A volume per atom to order: choosing from crystals that contain silicon

The task: find among 9 crystals that contain silicon one whose volume per atom is 13.2 Å³, within 0.6 Å³. I worked through the candidates one at a time with PBEsol in GPAW 26.7.0.

Here is the mean atomic mass of each candidate, known in advance:

| candidate | structure | mean atomic mass (u) |
|---|---|---|
| ZrNb3Si2Ge2 | Pmm2 | 71 |
| SiSnSe4 | C2 | 77 |
| Zr2HfCo6Si6 | C2/m | 59 |
| Si4GeSn7C4 | Cm | 66 |
| SiGe2SnO8 | Pm | 35 |
| SiPb2C | R3m | 114 |
| TiMo2Si6 | C222 | 45 |
| SiGe3Sn4 | Cm | 90 |
| Pt2Ir2Si3Ge | Pm | 116 |

Among crystals that contain silicon, earlier results suggest that a higher mean atomic mass mostly goes with a larger volume per atom. That gave me a way to choose. I began with Si4GeSn7C4 and got 18.3 Å³. Since the value is too high, I chose TiMo2Si6, with a mean atomic mass of 45 u, which is lower. The result is 13.4 Å³. This crystal fits the target of 13.2 Å³, and I stopped there after two runs.